Going through crystals that contain oxygen for one with the wanted electronic permittivity

This search goes through 12 crystals that contain oxygen looking for an electronic permittivity of 7.44 (tolerance 0.10). Each candidate is calculated on its own, using PBE in VASP.

From earlier calculations we already know the band gap for every candidate. Here they are:

```
candidate           band gap (eV)
LaYGa2O6 (P-3m1)             2.51
SiGeO4 (P-42_1m)             2.63
LaLu2YO6 (P-3m1)             3.17
MgMoPb2O6 (I4/m)             1.52
CdTiO3 (R-3)                 2.92
TaNbP2O10 (P4mm)             3.22
MgTiO3 (P4mm)                2.92
LaScAl2O6 (Imm2)             3.70
Si2P2O (Cmc2_1)              1.50
Mg4SiSnO8 (C2/m)             2.96
LiLaTi2O6 (P4/mmm)           1.99
Hf2GeSnO8 (Immm)             1.87
```

In earlier results for crystals that contain oxygen, those with a larger band gap mostly showed a lower electronic permittivity. So we lean on the band gap when choosing. Starting with Hf2GeSnO8: 4.62. Too low, so we chose Si2P2O, with a smaller band gap of 1.50 eV. It gives 7.38. That matches 7.44 within the tolerance, so this is our crystal.